I search for the biaxial strain in the (001) plane that brings the mean nearest-neighbour distance of HfSi2SnO8 (I-4m2) to 1.699 Å ± 0.001 Å, calculating with MACE-MPA-0 in MACE 0.3.16. The settings I can compute are limited to -3.6, -2.4, -1.2 and 0 %.

Run one, at -1.2 %: 1.715 Å. My current result is too high, and stretching a crystal usually moves its atoms apart. I therefore chose -2.4 % and obtained 1.707 Å. A linear estimate from the two latest runs gives about -3.6 %. The closest setting I can use is -3.6 %. It gives 1.699 Å. The value is close enough to 1.699 Å, so I end the search after three runs.